Here we look for a crystal among 10 crystals that contain magnesium with an elastic constant C11 of 246.76 GPa, within 7.00 GPa, calculating the elastic constant C11 with PBEsol in VASP 6.6.1 candidate by candidate. Here are the candidates together with their mean nearest-neighbour distance, as found in earlier calculations.

```
candidate  structure  mean nearest-neighbour distance (Å)
MgAg       CsCl type                                 2.84
Li2MgC2O6        R-3                                 1.49
Li2MgCd     P6_3/mmc                                 2.75
MgIn2O4       spinel                                 2.07
MgGeS3           R-3                                 2.41
Mg4SiGe       P4/mmm                                 2.74
Mg3SeO6          R-3                                 1.88
MgZnSe2         R-3m                                 2.67
KMgAs         P6_3mc                                 2.86
Li2MgSn     P6_3/mmc                                 2.80
```

Among crystals that contain magnesium, a larger mean nearest-neighbour distance has mostly gone with a lower elastic constant C11 in earlier results. That is a useful guide for picking the next candidate. The search starts with KMgAs, which gives 64.59 GPa. Since the result is below the target, a crystal with a smaller mean nearest-neighbour distance comes next. Mg3SeO6, at 1.88 Å, gives 261.94 GPa. The last two results, joined by a straight line, suggest a mean nearest-neighbour distance of about 1.96 Å. Next is therefore MgIn2O4, at 2.07 Å, the nearest remaining candidate, giving 201.19 GPa. Here the search comes to an end. Going by the rule that guided it and the results in hand, the crystal being sought would have a mean nearest-neighbour distance between 1.88 Å and 2.07 Å. None of the candidates still untried falls there. For reference, the closest result was 261.94 GPa, obtained for Mg3SeO6.